**Search over share of Th replaced by Y for a target lattice parameter a in ThP2 (Pnma)**

We search for the share of Th replaced by Y at which the lattice parameter a of ThP2 (Pnma) reaches 7.1969 Å within 0.0300 Å, computing each run with PET-OMat-S in UPET 0.3.1. The setup permits runs at 0, 25, 50, 75 and 100 %. No intermediate or further settings enter the calculation.

We begin with a run at 75 %. It gives 6.6495 Å. Too low. A single run gives no direction, so we add a run at 50 %, which yields 6.8377 Å. A linear estimate from the last two runs places the target near 2 %. We run at 0 %, the closest setting available, and obtain 7.2017 Å. That meets the tolerance, so no further run is needed.